This entry tracks a search for the share of Hf replaced by Zr that brings the mean nearest-neighbour distance of HfO2 (P4_2/nmc) to 2.0691 Å, within 0.0020 Å, using HSE06 calculations in VASP. Bear in mind that we can only look at 0, 25, 50, 75 and 100 %, since those are the settings for which runs can be done here.

The first run, at 75 %, gives 2.0632 Å. The result lies below the target. To learn which way to move, a second run was made at 50 %, and it gives 2.0541 Å. From the last two runs, a linear estimate places the target at about 91 %. At 100 %, the closest available setting, the result is 2.0726 Å. The search ends without a match. Settings 75 % and 100 % sit next to each other and bracket the target of 2.0691 Å, yet both miss it by more than the tolerance. Of the two, 100 % comes closest at 2.0726 Å, and linear interpolation puts the target at roughly 91 %.